We want the biaxial strain in the (0001) plane at which ZnCuS2 (P3m1) has a mean nearest-neighbour distance of 2.3070 Å, give or take 0.0010 Å. To find it we run PET-MAD-S 1.6 calculations with UPET. What we have to work with is a fixed set of settings, namely 0, +1, +2 and +3 %.

The first run is at 0 %, and it comes out at 2.2811 Å. The value so far is too low, and since stretching a crystal usually moves its atoms apart, the next setting to try is +1 %, which gives 2.2898 Å. Drawing a straight line through the last two points puts the target near +3.0 %, so we go to +3 %, the closest available setting, and get 2.3075 Å. So we have hit the target of 2.3070 Å within the tolerance, and it took three runs in total.